**Which of the crystals that contain boron has the desired formation energy?**

The task is to find, among 13 crystals that contain boron, a crystal with a formation energy of -0.882 eV/atom, give or take 0.090 eV/atom. Calculations with MACE-MPA-0, carried out in MACE, are made for one candidate after another.

Earlier calculations give the mean nearest-neighbour distance of each candidate, and these values are listed in the table below.

```
candidate  structure  mean nearest-neighbour distance (Å)
BPS3O             P1                                 1.73
InB3P4         P-4m2                                 2.06
AlB3P2N2         R3m                                 1.78
Ba2HgB2O6       R-3m                                 1.75
FeCoB           Fmmm                                 2.14
LaPbB12       P4/mmm                                 1.89
LuAl2BO6         R32                                 1.70
Sc2InBN4          Cm                                 1.84
NbB2          P6/mmm                                 2.02
Al4GaBN6        P3m1                                 1.82
Sr3BAsO3    P6_3/mmc                                 2.06
Ti3AlB         Pm-3m                                 2.29
Al2BN3          P3m1                                 1.72
```

Among crystals that contain boron, a larger mean nearest-neighbour distance has mostly gone together with a higher formation energy in earlier results, and the search uses this to decide which candidate to try. The search begins with FeCoB, which yields -0.272 eV/atom. Because the last value is too high, the next candidate should have a smaller mean nearest-neighbour distance. NbB2, at 2.02 Å, is chosen and yields -0.738 eV/atom. Since the value lies above the target, we turn to a crystal with a smaller mean nearest-neighbour distance, namely LaPbB12 with 1.89 Å, and obtain -0.237 eV/atom. With LaPbB12, the value moved away from the target rather than toward it. This shows that the mean nearest-neighbour distance is not the only factor, and the search goes on. Because the last value is too high, the next candidate should have a smaller mean nearest-neighbour distance. Ba2HgB2O6, at 1.75 Å, is chosen and yields -2.378 eV/atom. Drawing a straight line through the two latest results, we expect the target near a mean nearest-neighbour distance of 1.85 Å. The closest remaining candidate is Sc2InBN4 (1.84 Å), which yields -0.848 eV/atom. With that, the search is over, since this crystal matches the target within the tolerance after five runs.